### Finding the strain along [001] under uniaxial stress that gives TiN (rock salt) a wanted density

This entry determines, by GFN1-xTB calculations in tblite, the strain along [001] under uniaxial stress at which TiN (rock salt) attains a density of 5.646 g/cm³ within 0.006 g/cm³. For this question I am restricted to runs at -3, -1.5, 0, +1.5 and +3 %.

I start at 0 % and obtain 5.599 g/cm³. So far the result is too low. It is known that stretching a crystal usually lowers its density. This points me to -1.5 %, and that run gives 5.630 g/cm³. I keep going the same way, to -3 %, since the last step did not go far enough. It yields 5.659 g/cm³. I end the search without a match. Between -3 % and -1.5 %, two neighbouring settings, the result passes 5.646 g/cm³, yet both fall outside the tolerance. Of the two, -3 % comes closest with 5.659 g/cm³. Interpolating linearly, I place the target at about -2.3 %.